You want to know what pressure brings the volume per atom of BaZrCl2O2 (P4mm) to 15.58 Å³, give or take 0.20 Å³. I find out with PBEsol in Quantum ESPRESSO. The available runs cover 0, 4, 8 and 16 GPa, with nothing in between.

Starting at 0 GPa, I get a value of 18.65 Å³. The value so far is too high. Since pressure lowers the volume per atom, I move to 8 GPa, which gives 16.39 Å³. That is the right direction, but not yet far enough. At 16 GPa, further on, I get 15.46 Å³. This lies within the tolerance, so I stop the search. Interpolating between the runs, exactly 15.58 Å³ would come at about 14.97 GPa.